### Finding the share of Te replaced by S that gives Sc2Te2Se (single layer) a wanted lattice parameter b

Question: at what share of Te replaced by S is the lattice parameter b of Sc2Te2Se (single layer) equal to 6.679 Å, within 0.020 Å? Method: PBEsol calculations with VASP 6.6.1. The choice is limited to 0, 25, 50, 75 and 100 %, the only settings at which runs can be made.

Start with 100 %: the result is 6.435 Å. The first result, taken at an end of the range, was too low. That leaves settings on one side only, so we go on with 50 %, which yields 6.690 Å. This is within the tolerance, so the search stops here.